**Finding the share of Mg replaced by Cd that gives MgAg (CsCl type) the wanted density**

Let's find which share of Mg replaced by Cd brings the density of MgAg (CsCl type) to 7.2 g/cm³, within 0.2 g/cm³. The calculations use PBEsol in Quantum ESPRESSO. We can only run the calculation at a fixed set of settings, namely 0, 25, 50, 75 and 100 %.

Our first setting is 75 %, and it gives 9.2 g/cm³. We're above the target, and from one run we can't see which way to go. The next run, at 50 %, gives 8.2 g/cm³.

Using a straight line through the two latest runs, we'd expect the target at about 25 %. We run the nearest setting, 25 %, and get 7.2 g/cm³. This result is within the tolerance, which ends the search.